**Matching a wanted maximum zone-centre phonon frequency without LO shift within a set of crystals of space group P6_3/mmc that contain carbon**

The aim is to find, among 14 crystals of space group P6_3/mmc that contain carbon, a crystal whose maximum zone-centre phonon frequency without LO shift is 461 cm⁻¹ to within 30 cm⁻¹. Candidates are calculated one after another using MACE-MPA-0 in MACE.

For each candidate, the volume per atom has already been calculated. These values are as follows.

```
candidate  volume per atom (Å³)
Ta2Al3C4                 11.265
C                         5.765
Ru2C3                     9.344
LaC6                     10.817
Hf2AlC                   16.575
AlW4C3                   11.727
Nb2GaC                   14.774
Zr3C2                    15.896
W2GeC                    12.995
AlC                      11.266
HfTi2C2                  13.614
Nb2PC                    13.721
Ta4Al3C6                 11.238
Ta3C2                    13.231
```

The selection is guided by a trend seen in earlier results for crystals of space group P6_3/mmc that contain carbon: those with a larger volume per atom tend to have a lower maximum zone-centre phonon frequency without LO shift.

The search starts with C, and the result is 1233 cm⁻¹.

Since the value exceeds the target, the next candidate has a larger volume per atom. This is Nb2PC (13.721 Å³), which yields 530 cm⁻¹.

Drawing a straight line through the last two points gives a volume per atom of approximately 14.502 Å³. Among the candidates not yet calculated, Nb2GaC (14.774 Å³) is nearest, and it gives 509 cm⁻¹.

The value lies above the target. Moving to a larger volume per atom, the next choice is Zr3C2 (volume per atom: 15.896 Å³), with the result 574 cm⁻¹.

Against expectation, Zr3C2 gives a value further from the target. Volume per atom evidently does not decide the outcome alone, and the search proceeds. Being too high, the last result points to a larger volume per atom. Hf2AlC, with 16.575 Å³, is calculated next and gives 461 cm⁻¹.

With this result inside the tolerance, the crystal is identified and the search stops.